This memo describes a search among 11 crystals that contain zinc for one with an elastic constant C13 of 43 GPa, within 3 GPa. Candidates are calculated one by one with SevenNet-l3i5 in SevenNet 0.13.0.

Values of the mean nearest-neighbour distance from earlier calculations are available for all candidates and are tabulated below.

```
candidate	structure	mean nearest-neighbour distance (Å)
ZnCd2Te3	I-4m2	2.783
Zn2AlInP2S2	R3m	2.377
Ca2ZnCdSe4	P4/mmm	2.897
Zn2WGeO6	R3	1.936
ZnHgTeSe	R3m	2.594
Zn4Te2SeS	P4/mmm	2.670
Zn2GeSnO6	R3	1.968
Zn5Te2Se2S	R3m	2.493
Zn5Te4S	R3m	2.580
ZnO	P6_3mc	2.004
CaZnCd2O4	P3m1	2.145
```

Earlier results for crystals that contain zinc show that those with a larger mean nearest-neighbour distance mostly have a lower elastic constant C13. This guides the choice of the next candidate.

The first candidate is ZnCd2Te3, whose elastic constant C13 comes out as 32 GPa.

To raise the result, the next crystal has a smaller mean nearest-neighbour distance: ZnHgTeSe, at 2.594 Å. Its calculation gives 26 GPa.

Against the expected tendency, ZnHgTeSe gives a result further from the target. The mean nearest-neighbour distance evidently does not determine the outcome on its own, and the search proceeds. Since the result falls short of the target, the next candidate should have a smaller mean nearest-neighbour distance. This is Zn2AlInP2S2 (2.377 Å), which gives 41 GPa.

The crystal sought has thus been found after three runs.